Which pressure gives SiPbN2F2 (Cmmm) a lattice parameter a of 6.394 Å, within 0.006 Å? We find out by calculation with CHGNet 0.3.0 in the chgnet package. Runs are available only at 0, 2.5, 5 and 7.5 GPa.

First run: at 0 GPa, the result is 6.441 Å. At this point the value is too high. A known fact helps here: pressure usually shortens the lattice parameters. It points the search toward 2.5 GPa. The value for 2.5 GPa is 6.397 Å. The target was 6.394 Å. This result lies within the tolerance, so we stop after two runs.